Which of 14 crystals that contain aluminium has an effective electron mass of 0.46 mₑ, within 0.03 mₑ? To find out, the effective electron mass is calculated with BLYP in SIESTA for one candidate at a time. Relaxation of the crystal structures had been carried out with PBE before the present calculations.

Each candidate has a band gap known from earlier calculations. These values appear in the following table.

```
candidate  structure  band gap (eV)
Al4P3N           R3m            0.5
Al3B5N8           C2            3.0
SrAl2SnO6         R3            2.2
BaAl2SnO6         R3            1.8
Y3AlIn2N6       P4mm            0.5
ScAlIn2O6         R3            2.5
AlBO3           R-3c            6.0
ScAlBi2O6         R3            3.0
La2YAlO6      P4/mmm            2.0
AlGaO3          C2/m            3.0
Al4GaAs4P        R3m            1.3
Sc2AlGaO6         R3            4.1
Y2AlGaO6          R3            3.4
AlGaIn2N4         Cm            0.9
```

Among crystals that contain aluminium, a larger band gap has mostly gone together with a larger effective electron mass in earlier results, and the search makes use of this. For Al4P3N, the first candidate, the calculation gives 0.21 mₑ. The result lies below the target. The next candidate therefore has a larger band gap, namely BaAl2SnO6 at 1.8 eV, and gives 0.33 mₑ. Fitting a straight line to the last two results gives about 3.2 eV as the band gap for the target. With 3.4 eV, Y2AlGaO6 is the nearest candidate left, and it comes out at 0.45 mₑ. Thus Y2AlGaO6 is the crystal sought, with a value of 0.45 mₑ, found after three runs.